## Strain normal to the plane of BN (zinc blende) as a function of biaxial strain in the (001) plane

Calculations with PBE in VASP are used to find a suitable biaxial strain in the (001) plane for BN (zinc blende). The target is a strain normal to the plane of 0.9 %. The tolerance is 0.1 %. Runs are possible only at the following settings: -2, -1, +1 and +2 %.

The starting setting is +1 %. The calculated value there is −0.4 %.

The current value is too low. It is known that a crystal that is stretched in a plane usually gets thinner across it. The search therefore moves to −2 %, which gives 0.9 %.

This meets the tolerance. The workflow ends the search.